Let's find a crystal among 12 crystals that contain manganese whose mean nearest-neighbour distance is 2.538 Å, within 0.020 Å. We run the unnamed code with LDA on one candidate at a time. We don't have to calculate the mean atomic mass. It is already known for all candidates:

```
candidate    structure  mean atomic mass (u)
MnPt6O8          Fm-3m                  90.2
Mn3Ge2Sn        P6/mmm                  71.5
MnZnS2          P4/mmm                  46.1
MnNi         CsCl type                  56.8
MnPd         CsCl type                  80.7
MnCo2Sb        Heusler                  73.6
MnMoN2        P6_3/mmc                  44.7
MnN             I4/mmm                  34.5
La4Mn7CoGe4        R3m                  80.6
LaMnCoGe           R3m                  81.4
MnPt         CsCl type                 125.0
MnMo         CsCl type                  75.4
```

To choose the next candidate, we lean on earlier results for crystals that contain manganese, which show that those with a higher mean atomic mass mostly have a larger mean nearest-neighbour distance.

The first candidate is MnPd, which gives 2.623 Å. The result exceeds the target. The next choice, Mn3Ge2Sn, has a lower mean atomic mass of 71.5 u and gives 2.462 Å. From the last two results, a straight line says we need a mean atomic mass of roughly 75.8 u. Among the remaining crystals, MnMo is nearest with 75.4 u. Its result is 2.539 Å. This result is close enough to 2.538 Å, which makes it the crystal we were after.